Screening of sheets that contain scandium for a target energy above the bulk

A search is made among 11 sheets that contain scandium for an energy above the bulk of 0.354 J/m², within 0.005 J/m². One candidate at a time is calculated, with rev-vdW-DF2 in VASP 6.6.1.

The candidates and their mean nearest-neighbour distance, taken from earlier calculations:

```
candidate,form,mean nearest-neighbour distance (Å)
ScAlCl6,single layer,2.3587
Sc2BiSbTe6,single layer,2.9420
Sc2Te2S,2 layers,2.7072
Sc2Ge2Se5,single layer,2.7201
ScGe2SbSe5,single layer,2.7602
ScSiTe3,2 layers,2.5728
Sc2TeSe2,2 layers,2.7389
ScInSe3,single layer,2.5967
ScSnSbTe4,single layer,3.0024
Sc4Te5Se,single layer,2.8004
Sc2Te2Se,single layer,2.8289
```

The choice was guided by earlier results for sheets that contain scandium: where the mean nearest-neighbour distance is larger, the energy above the bulk is mostly higher as well.

For ScAlCl6, taken first, the energy above the bulk is 0.192 J/m².

Since the last value falls short of the target, a candidate with a larger mean nearest-neighbour distance is chosen. Sc2Te2Se (2.8289 Å) gives 0.356 J/m².

The target of 0.354 J/m² is met by this crystal. The search is complete after two runs.